### Searching among crystals that contain sulfur for a target band gap

Here we search 12 crystals that contain sulfur for a band gap of 1.863 eV within 0.060 eV. We run HSE06@PBE calculations in GPAW, one candidate after the other. The crystal structures were relaxed beforehand with a different method, PBE.

To guide the search we use the mean atomic mass, already known for each candidate and listed below.

| candidate | structure | mean atomic mass (u) |
|---|---|---|
| Zn6Te4SeS | C222 | 84.48 |
| Zr2AsP3S12 | Pm | 40.83 |
| SiGeSn2S8 | C2 | 49.55 |
| Pb3Se2S | P-3m1 | 135.27 |
| Si2GeS6 | C222 | 35.68 |
| ZnCd5Se5S | Pm | 87.86 |
| BaCaSO | R3m | 56.37 |
| PtSiS | P2_13 | 85.08 |
| Zn2CdS3 | Imm2 | 56.56 |
| Cd3TeSeS | Cc | 95.98 |
| MgZn2HgS4 | P3m1 | 60.49 |
| Cd4TeS3 | P-43m | 84.18 |

We can use what is known about crystals that contain sulfur. In earlier results, those with a higher mean atomic mass mostly had a smaller band gap, and we choose the next candidate accordingly. The search starts at Cd4TeS3, and the band gap we obtain is 1.445 eV. That is too low, so we turn to a crystal with a lower mean atomic mass: Zn2CdS3, with 56.56 u. It gives 2.563 eV. Since we are above the target, we move to a higher mean atomic mass. The candidate is MgZn2HgS4 (60.49 u), and it gives 1.894 eV. So this crystal fits the target within the tolerance, and we stop here.